Among 11 crystals that contain boron, one with a mean nearest-neighbour distance of 2.272 Å ± 0.020 Å is to be found. PET-OMat-S calculations in UPET are made for one candidate at a time.

The mean atomic mass is already known for each candidate and is listed below.

```json
[
  {"candidate": "FeCoB2 (Pmn2_1)", "mean atomic mass (u)": 34.1},
  {"candidate": "Ta2B (CdI2 type)", "mean atomic mass (u)": 124.2},
  {"candidate": "B5As3N2 (Imm2)", "mean atomic mass (u)": 30.7},
  {"candidate": "CeB6 (Pm-3m)", "mean atomic mass (u)": 29.3},
  {"candidate": "AlBBiAs (R3m)", "mean atomic mass (u)": 80.4},
  {"candidate": "MnFe3B2 (Fmm2)", "mean atomic mass (u)": 40.7},
  {"candidate": "GeB4 (R-3m)", "mean atomic mass (u)": 23.2},
  {"candidate": "ScGaB2N4 (I-4)", "mean atomic mass (u)": 24.0},
  {"candidate": "Cr6SiSnB (P-6)", "mean atomic mass (u)": 52.2},
  {"candidate": "Ta3SiB2 (P-3m1)", "mean atomic mass (u)": 98.8},
  {"candidate": "AlB3N4 (P-4m2)", "mean atomic mass (u)": 14.4}
]
```

Among crystals that contain boron, a higher mean atomic mass has mostly been found together with a larger mean nearest-neighbour distance in earlier results. The choice of the next candidate was guided by this.

B5As3N2 is calculated first, and its mean nearest-neighbour distance comes out as 1.764 Å.

Too low a value is found, so the search moves to a higher mean atomic mass. For Ta3SiB2, with 98.8 u, 2.327 Å is obtained.

The linear estimate from the last two results is a mean atomic mass of about 92.1 u. The remaining candidate nearest to that is AlBBiAs, at 80.4 u, and it gave 2.269 Å.

Since the result lies within the tolerance of the target, the search among the crystals is ended here, after three runs.